For 9 crystals that contain copper, the minimum optical phonon frequency is not yet known. The crystal that reaches 80.2 cm⁻¹, within 2.0 cm⁻¹, is located by calculating the candidates successively with r2SCAN+rVV10 in the unnamed code. The following table gives the mean atomic mass of every candidate, which is available beforehand:

<table>
<tr><th>candidate</th><th>mean atomic mass (u)</th></tr>
<tr><td>AlGaCu2O4 (P-3m1)</td><td>36.0</td></tr>
<tr><td>Cu3AgO2 (R-3m)</td><td>55.1</td></tr>
<tr><td>InCuO2 (P6_3/mmc)</td><td>52.6</td></tr>
<tr><td>ScAlCu2O4 (P-3m1)</td><td>32.9</td></tr>
<tr><td>NiCu2Bi (Heusler)</td><td>98.7</td></tr>
<tr><td>GaInCu2O4 (P-3m1)</td><td>47.0</td></tr>
<tr><td>CuSnO2 (P4mm)</td><td>53.6</td></tr>
<tr><td>AlInCu2O4 (P-3m1)</td><td>41.6</td></tr>
<tr><td>Cu2SeS (P-6m2)</td><td>59.5</td></tr>
</table>

The selection is guided by a trend found earlier for crystals that contain copper: those with a higher mean atomic mass tend to have a higher minimum optical phonon frequency.

The first candidate is AlGaCu2O4, for which the minimum optical phonon frequency comes out as 62.0 cm⁻¹. A higher mean atomic mass is called for, as the last value was too low. For GaInCu2O4, with a mean atomic mass of 47.0 u, the calculation gives 43.0 cm⁻¹. Against the expected tendency, GaInCu2O4 lies further from the target. Evidently the mean atomic mass does not determine the result alone. The search proceeds. Being too low, this result points to a crystal with a higher mean atomic mass. The choice falls on Cu2SeS (59.5 u), which yields 92.2 cm⁻¹. According to a linear estimate, a mean atomic mass of approximately 56.5 u should meet the target. The nearest of the remaining crystals is Cu3AgO2, whose mean atomic mass is 55.1 u, and the calculation gives 81.2 cm⁻¹. Since this result is within the tolerance, the crystal in question is the one looked for.